Question: which pressure gives Ni2Pt2Si3Ge (Pm) a lattice parameter c of 10.725 Å, to within 0.009 Å? Runs with SIESTA 5.4.2 at the PBE level settle it. We can run at 0, 2.5, 5, 7.5 and 10 GPa and at no other setting.

The run at 0 GPa comes first and gives 10.905 Å. Because pressure usually shortens the lattice parameters, a result that is too high points to 2.5 GPa. That run gives 10.850 Å. A linear estimate from the last two runs puts the target at about 8.2 GPa, so we run the closest setting, 7.5 GPa, and get 10.763 Å. A straight line through the last two runs reaches the target near 9.7 GPa. The nearest available setting, 10 GPa, gives 10.723 Å. That is within tolerance, so no further run is needed. The search took four runs.